Question: at which biaxial strain in the (001) plane does the mean nearest-neighbour distance of CdS (zinc blende) reach 2.552 Å, within 0.001 Å? Calculations with revTPSS in VASP 6.6.1 answer it. We can run at -3.6, -2.4, -1.2 and 0 % only.

A first run at 0 % yields 2.557 Å. The value so far is too high. Since stretching a crystal usually moves its atoms apart, the next run uses −2.4 %, which gives 2.547 Å. From the last two runs, a straight line points to about −1.2 %. Running at the nearest setting, −1.2 %, gives 2.552 Å. With this result inside the tolerance, the search is complete.